Using PBEsol in Quantum ESPRESSO 7.5, we look for the strain along [100] under uniaxial stress at which Al2GaN3 (I4/mmm) has a volume per atom of 8.801 Å³, give or take 0.009 Å³. The settings we can compute are limited to 0, +1, +2 and +3 %.

Our first run is at 0 % and gives 8.691 Å³. With the value too low at this point, the physics helps: stretching a crystal usually gives it more volume. Following that, the next setting is +2 %, which gave 8.804 Å³. That is inside the tolerance for a target of 8.801 Å³, so we stop after two runs.